For WC (WC type), the strain along [0001] under uniaxial stress is to be found at which the basal-plane product of resistivity and mean free path equals 21.75 ×10⁻¹⁶ Ω m² within 0.60 ×10⁻¹⁶ Ω m². Runs are made with PBE in VASP. No settings other than -2.4, -1.2, 0, +1.2 and +2.4 % are available for runs.

Starting at 0 %, the calculation yields 24.52 ×10⁻¹⁶ Ω m².

Too high a value is obtained, and with one run alone the direction cannot be judged. A second run at +2.4 % gives 32.57 ×10⁻¹⁶ Ω m².

On a straight line through the last two results the target lies near −0.8 %. This is approximated by −1.2 %, which gives 21.76 ×10⁻¹⁶ Ω m².

Agreement with the target within the tolerance is reached, and the search is closed, three runs having been made.